**Protocol: finding a chosen elastic constant C11 within a set of crystals that contain cobalt**

This experiment searches 13 crystals that contain cobalt for an elastic constant C11 of 203.7 GPa, allowing 20.0 GPa either way. Each candidate is calculated separately with r2SCAN, using the unnamed code.

The following values of volume per atom come from earlier calculations on the candidates.

```
candidate,structure,volume per atom (Å³)
MnCoF6,R-3,11.8
TaAlCoNi,P4mm,12.7
CrGaCo2,Heusler,11.4
VCoSi,half-Heusler,13.0
Co3Ni2Pt,I4_1/amd,11.6
Ta2Co,I4/mcm,15.3
CoSn,P6/mmm,16.6
V2MnCoBi2,R3m,17.3
TiCo6W,P-6m2,11.2
TiNbCo6,P-6m2,11.4
MnGaCo2,Heusler,11.4
CoPtCl6,R-3,20.9
Co2P,antifluorite,11.1
```

Among crystals that contain cobalt, a larger volume per atom has mostly gone together with a lower elastic constant C11 in earlier results. The search uses this as a guide.

The first run is for CoPtCl6 and gives 65.9 GPa.

The result lies below the target, which points to a smaller volume per atom. The next candidate is V2MnCoBi2, with 17.3 Å³, and it gives 190.1 GPa.

That is within the tolerance, so this is the crystal the search was meant to find.